Selecting from crystals that contain caesium by Debye temperature

Which of 10 crystals that contain caesium has a Debye temperature of 141.97 K, within 4.00 K? To find out, we calculate the Debye temperature of one candidate after another with r2SCAN in VASP 6.6.1. The table below gives the mean nearest-neighbour distance of the candidates, as obtained in earlier calculations.

```
candidate          structure  mean nearest-neighbour distance (Å)
CsSn2AsBr2             P-6m2                                3.185
Cs2AgSbBr6             Fm-3m                                3.037
CsH                rock salt                                3.192
Cs8TeSeS2               C2/m                                3.578
CsSnCl3     cubic perovskite                                3.017
CsClO3                   R3m                                1.838
CsGeBr3     cubic perovskite                                2.995
CsGaCl3     cubic perovskite                                2.786
CsSnI3      cubic perovskite                                3.380
CsPbI3      cubic perovskite                                3.438
```

In earlier results for crystals that contain caesium, crystals with a larger mean nearest-neighbour distance were mostly found to have a lower Debye temperature. This is taken into account when selecting the next candidate.

The search begins with Cs2AgSbBr6. Its calculated Debye temperature is 151.45 K.

This is too high, so a crystal with a larger mean nearest-neighbour distance is next: CsSn2AsBr2, whose mean nearest-neighbour distance is 3.185 Å. It gives 161.41 K.

Against expectation, the result for CsSn2AsBr2 is further off. The mean nearest-neighbour distance is only a rough guide, and the search proceeds. To bring the value down, we go to a larger mean nearest-neighbour distance. The candidate CsPbI3, at 3.438 Å, gives 115.97 K.

Following a straight line through the last two results, the target should lie near a mean nearest-neighbour distance of 3.293 Å. The closest remaining candidate, CsSnI3 at 3.380 Å, gives 129.64 K.

This is too low, so a crystal with a smaller mean nearest-neighbour distance is next: CsH, whose mean nearest-neighbour distance is 3.192 Å. It gives 144.14 K.

This crystal therefore meets the requirement, which completes the search.